Among 10 crystals of space group R3, the search is for a crystal with a band gap of 2.303 eV, within 0.200 eV, and the candidates are taken one by one and calculated with PBE using GPAW. The crystal structures used in these calculations had previously been relaxed with PBEsol.

The table below lists the candidates together with their mean atomic mass, which is already known.

| candidate | mean atomic mass (u) |
|---|---|
| Al3GaO6 | 24.7 |
| Li2TaOsSe6 | 85.9 |
| NaLiBi2O6 | 54.4 |
| Al3InO6 | 29.2 |
| Ga2InN3 | 49.4 |
| Y4AlGaN6 | 44.7 |
| AlGa7As6P2 | 64.2 |
| Si7Ge | 33.7 |
| Zr3Ge3N8 | 43.1 |
| HfZnGeSnO6 | 53.1 |

Earlier results for crystals of space group R3 show that those with a higher mean atomic mass mostly have a smaller band gap, and this trend guides the choice of candidates.

The search begins with Li2TaOsSe6, whose band gap comes out as 0.000 eV.

The result lies below the target, so the next candidate should have a lower mean atomic mass. This is AlGa7As6P2, whose mean atomic mass is 64.2 u, and it yields 0.000 eV.

Since this is too low, a crystal with a lower mean atomic mass is taken next: Zr3Ge3N8, with a mean atomic mass of 43.1 u, which gives 2.277 eV.

This crystal is therefore the one that was sought, and the search ends here.